This page records a search among 9 single layers that contain sulfur for an electron affinity of 4.36 eV (tolerance 0.05 eV). Calculations were done one by one with WC in SIESTA 5.4.2.

Earlier calculations already give the mean nearest-neighbour distance for all candidates. Here they are:

| candidate | mean nearest-neighbour distance (Å) |
|---|---|
| Zr2SnS6 | 2.5715 |
| TiSn3S8 | 2.5314 |
| NbReWS6 | 2.4059 |
| PtS2 | 2.3951 |
| HfSn3S8 | 2.5753 |
| ZrHfSn2S8 | 2.5395 |
| Zr2TiS6 | 2.4793 |
| ZrSn3S8 | 2.5809 |
| ZrTiSnS6 | 2.4689 |

I chose the next candidate using a trend from earlier results for single layers that contain sulfur: where the mean nearest-neighbour distance is larger, the electron affinity is mostly larger as well.

The first candidate is ZrHfSn2S8, and its electron affinity comes out as 5.43 eV.

To bring the value down I chose NbReWS6, with a smaller mean nearest-neighbour distance (2.4059 Å). It gives 4.38 eV.

This crystal is the match, and the search is finished after two runs.